The aim is to find, among 12 crystals of space group Cm, one with a shear modulus of 8 GPa, give or take 2 GPa. Candidates are calculated one by one with PET-OMat-S in UPET.

Earlier calculations already give the mean nearest-neighbour distance of each candidate:

```
candidate,mean nearest-neighbour distance (Å)
In6As5P,2.6406
Cs3K9Zn2Se8,3.0035
TaCo3Cu2,2.4690
Pb4Se5S3,2.7769
Ga5Sb4As,2.6144
MgCu5S6,2.2719
Si8Ge5C3,2.1369
GaIn2N3,2.0568
Cs4Sb3As3,3.0739
ZnInAgTe3,2.7183
Ta4Nb4P3C5,2.3112
Ga2BSbAs2,2.2822
```

Earlier results for crystals of space group Cm show that those with a larger mean nearest-neighbour distance mostly have a lower shear modulus, which helps guide the choice.

The first candidate is Cs4Sb3As3, with a shear modulus of 5 GPa. Since the value falls short, we turn to Cs3K9Zn2Se8, with a smaller mean nearest-neighbour distance of 3.0035 Å. The result is 8 GPa. This is the crystal we were looking for, found after two runs.